The search covers 14 crystals that contain tin for a quasiparticle mass enhancement of 1.23, within 0.02. Each candidate is run separately with PBEsol+DMFT in w2dynamics 1.1.5 on the bands of Quantum ESPRESSO 7.5. Before these calculations, the crystal structures had been relaxed with r2SCAN. DMFT describes the paramagnet at 600 K. Each candidate's maximum lasting d-shell moment, taken from earlier calculations:

```
candidate    structure  max. lasting moment of a d shell (μB)
Zr6NiSn2         P-62m                                    0.0
Ni3CuSn2        P6/mmm                                    0.1
CoCuSn4         P4/mmm                                    0.2
Pd3Sn            Fm-3m                                    0.0
V2SnC         P6_3/mmc                                    0.2
NiCu2Sn           Amm2                                    0.1
AgPd2Sn        Heusler                                    0.0
Ni3Sn       Cu3Au type                                    0.1
Pd3Sn7           Im-3m                                    0.0
CuAuPdSn2         P3m1                                    0.0
SrCaNi8Sn4        I422                                    0.1
Ni3Sn         P6_3/mmc                                    0.1
FeSn            P6/mmm                                    1.6
Co2Sn3Pb          Fmm2                                    0.2
```

For crystals that contain tin, earlier results suggest that the quasiparticle mass enhancement is mostly larger where the maximum lasting d-shell moment is larger, so the choice follows the maximum lasting d-shell moment. The search starts with FeSn, which gives 3.89. To come down, the next choice is NiCu2Sn, whose maximum lasting d-shell moment of 0.1 μB is smaller. It gives 1.23. That matches the target of 1.23, so this is the crystal sought, found after two runs.